The question is at which pressure the mean nearest-neighbour distance of Mn2AlB2 (Cmmm) reaches 1.9997 Å, within 0.0009 Å. I answered it with calculations using MACE-MPA-0 in MACE. The available runs are at 0, 2.5, 5 and 7.5 GPa, and computing at any other setting was not possible.

I began at 0 GPa and got 2.0056 Å. The value so far is too high. Since pressure usually brings the atoms closer together, the next setting to try is 5 GPa, which gave 1.9929 Å.

Based on a straight line through the previous two runs, about 2.3 GPa should do it. Running at 2.5 GPa, the nearest option, gives 1.9991 Å. That is within tolerance of the target, so the search stops here.

All runs in one place, in the order they were done:

```
pressure (GPa)  mean nearest-neighbour distance (Å)
0                                            2.0056
5                                            1.9929
2.5                                          1.9991
```